# A screen of crystals that contain oxygen by density

We look for a crystal with a density of 5.346 g/cm³, allowing 0.070 g/cm³, among 8 crystals that contain oxygen. One candidate at a time is calculated with PBE+U in Quantum ESPRESSO 7.5.

The table below lists each candidate with its mean atomic mass, which is known in advance.

\begin{tabular}{lr}
\hline
candidate & mean atomic mass (u) \\
\hline
BiVO4 (P4/nbm) & 54.0 \\
HfSiO4 (F-43m) & 45.1 \\
HfTiO4 (Cmmm) & 48.4 \\
YInCu2O4 (C2/m) & 49.4 \\
Ba2TiPbO6 (Fm-3m) & 62.6 \\
HfTiPb2O6 (Pmm2) & 73.7 \\
ScInCu2O4 (C2/m) & 43.9 \\
V2BiSbO8 (P422) & 46.7 \\
\hline
\end{tabular}

For crystals that contain oxygen, previous results suggest a simple guide: where the mean atomic mass is higher, the density is mostly higher as well. The candidates are picked with this in mind. The first candidate is V2BiSbO8, with a density of 6.124 g/cm³. The value is too high. A lower mean atomic mass should help, so ScInCu2O4 (43.9 u) is next. Its result is 5.299 g/cm³. The search ends with this crystal, after two runs.